This entry searches 8 sheets that contain gallium for a band gap of 0.819 eV within 0.060 eV, calculating one candidate at a time by PBEsol in GPAW 26.7.0.

The mean nearest-neighbour distance of each candidate is known from earlier calculations and is listed below.

| candidate | mean nearest-neighbour distance (Å) |
|---|---|
| Ga3InS4 | 2.365 |
| GaIn2Sb3Te3Se6 | 2.774 |
| GaSb3Te2SeS3 | 2.649 |
| GaAuTeSe | 2.527 |
| AlGa2In3Te2Se4 | 2.543 |
| AlGa3Te2Se2 | 2.515 |
| Ga2BiSbTe3Se3 | 2.612 |
| Ga2TeSe2 | 2.610 |

For sheets that contain gallium, earlier results show that a smaller band gap mostly comes with a larger mean nearest-neighbour distance. This guides my choice among the candidates.

For GaAuTeSe, the first candidate, the result is 0.000 eV. Since the result lies below the target, I choose a candidate with a smaller mean nearest-neighbour distance. It is Ga3InS4 (2.365 Å), and the result is 2.239 eV. The linear estimate through the last two points is a mean nearest-neighbour distance of 2.468 Å. The nearest candidate still open is AlGa3Te2Se2, with 2.515 Å. The result is 1.456 eV. After three runs, I have not found a suitable crystal. The results and the search rule place the mean nearest-neighbour distance of the wanted crystal between 2.515 Å and 2.527 Å, and no candidate left untried lies in that interval. The nearest value I obtained was 1.456 eV, for AlGa3Te2Se2.